We are looking for a crystal among 10 crystals that contain zinc whose effective hole mass is 0.651 mₑ, to within 0.070 mₑ. Each candidate is calculated with SCAN in VASP, one after the other.

For each candidate, the band gap is known from previous calculations, as listed below.

```
candidate	band gap (eV)
MgZnO2 (P-4m2)	2.463
RbZn2BO3F2 (R32)	3.967
RbZn2BCl2O3 (R32)	4.305
MgZn3O4 (Amm2)	1.706
ZnBeSn2As4 (I-42m)	0.309
ZnBeS2 (P-4m2)	3.504
ZnAlPS (R3m)	2.550
ZnSe (zinc blende)	1.827
MgZn2CdO4 (Pm)	1.206
ZnS (wurtzite)	2.780
```

Earlier results for crystals that contain zinc show that those with a larger band gap mostly have a larger effective hole mass. We use this to guide the choice of candidates.

We started with ZnBeSn2As4, which gives 0.085 mₑ.

Too low. We therefore moved to a larger band gap and took MgZn2CdO4, with 1.206 eV. It yields 0.641 mₑ.

The result lies close enough to 0.651 mₑ, which makes this crystal the one we wanted. The search ended after two runs.